The question here is which of 11 crystals of space group Immm has a minimum direct gap of 4.8 eV, within 0.2 eV. The minimum direct gap is calculated one candidate at a time with HSE06@PBE in GPAW 26.7.0. These calculations start from structures that had previously been relaxed with r2SCAN.

Each candidate's mean atomic mass, which is known beforehand, is given below.

\begin{tabular}{lr}
\hline
candidate & mean atomic mass (u) \\
\hline
MgZn3Cl8 & 42.0 \\
CsO & 74.5 \\
Pb3TeSe2 & 151.2 \\
Ge2SnTe3 & 107.8 \\
Zr2HfSiO8 & 43.1 \\
CdPb2S3 & 103.8 \\
GeSn3O8 & 46.4 \\
ZrHf2O6 & 60.5 \\
SiSn3O8 & 42.7 \\
LiC & 9.5 \\
Cs3HF2 & 73.0 \\
\hline
\end{tabular}

Among crystals of space group Immm, a higher mean atomic mass has mostly gone together with a smaller minimum direct gap in earlier results. The search uses this as a guide.

1. The search begins with GeSn3O8. Its calculated minimum direct gap is 2.8 eV.
2. The result lies below the target. We therefore move to a lower mean atomic mass and calculate LiC (9.5 u), which yields 4.7 eV.

This is the crystal that was looked for, so the search ends here.